Finding the biaxial strain in the (0001) plane that gives CdZnS2 (P3m1) a chosen volume per atom

We want to find the biaxial strain in the (0001) plane at which CdZnS2 (P3m1) has a volume per atom of 22.7 Å³, within 0.1 Å³. To find it, we use calculations with Stillinger-Weber, carried out in LAMMPS. Calculations are available only at the following settings: 0, +1, +2 and +3 %.

At 0 %, the first calculation gives 22.1 Å³.

The value so far is too low. Since stretching a crystal usually gives it more volume, the next setting should lie on the side this indicates, so we try +2 %. It gives 22.7 Å³. The result lies within the tolerance, so no further runs are needed.